We search among 9 crystals that contain selenium for one with a band gap of 0.25 eV within 0.03 eV, computing one candidate after the other with revPBE+D3(BJ) in Quantum ESPRESSO 7.5. The calculations start from structures already relaxed with PBE+D3(BJ). The candidates and their known mean atomic masses:

```
candidate      structure  mean atomic mass (u)
InGeSbSe4            R3m                    89
SiSn3Se8           P-3m1                    85
ZnPbSeS             P3m1                    96
BiSbSe3              R3m                   114
Ga3InSe3S           P3m1                    74
GeBiSbSe4            R3m                   103
Ga4TeSe2S           P3m1                    75
Bi7AsSe4            P3m1                   154
Bi2Sb2Te2Se3S         Pm                   119
```

For crystals that contain selenium, earlier results link a higher mean atomic mass mostly to a smaller band gap. We pick candidates with this in mind.

We start with GeBiSbSe4, which gives 0.00 eV.

The result falls short of the target. Next comes SiSn3Se8, whose mean atomic mass is lower at 85 u, and it yields 0.26 eV.

This meets the target 0.25 eV, so this crystal is the one we look for. The search ends after two runs.